This search looks among 10 crystals of space group R-3 that contain oxygen for a lattice parameter a of 5.068 Å, within 0.040 Å, calculating one candidate at a time with revPBE in SIESTA 5.4.2.

For every candidate, the mean atomic mass is known in advance:

| candidate | mean atomic mass (u) |
|---|---|
| La2HgSnO6 | 69.31 |
| LiNbO3 | 29.57 |
| LiTaO3 | 47.18 |
| CaLa2SnO6 | 53.26 |
| LiBiO3 | 52.78 |
| CaLu2CrO6 | 53.80 |
| La2BeSnO6 | 50.15 |
| MgTiAl2O6 | 22.21 |
| CaLa2CrO6 | 46.59 |
| MgTiO3 | 24.03 |

Among crystals of space group R-3 that contain oxygen, a higher mean atomic mass has mostly gone with a larger lattice parameter a in earlier results. The search uses this as a guide.

The first candidate is La2BeSnO6, with a lattice parameter a of 5.629 Å. Too high. Next comes MgTiO3, whose mean atomic mass is lower at 24.03 u, and it gives 5.146 Å. MgTiAl2O6 follows, as its mean atomic mass of 22.21 u is lower and the last result was too high. The result is 5.047 Å. That value lies within the tolerance, and the search among crystals ends here after three runs.